### Step by step: choosing the strain along [0001] under uniaxial stress for a wanted uniaxial stress in Ti2SnC (P6_3/mmc)

The task: find the strain along [0001] under uniaxial stress at which Ti2SnC (P6_3/mmc) has a uniaxial stress of -2.5 GPa, give or take 0.5 GPa. Calculations with PBEsol, run in ABINIT, will answer it. For this question, the allowed settings are -2, -1, +1 and +2 %. A run at any other setting is not possible.

Our first try is at +2 %, and it gives 4.6 GPa. So far the value is too high. Since more stretching needs more tensile stress, the next setting should lie on the side this points to, so we try -1 %. It gives -2.5 GPa. That is within the tolerance of the target, so the search is finished.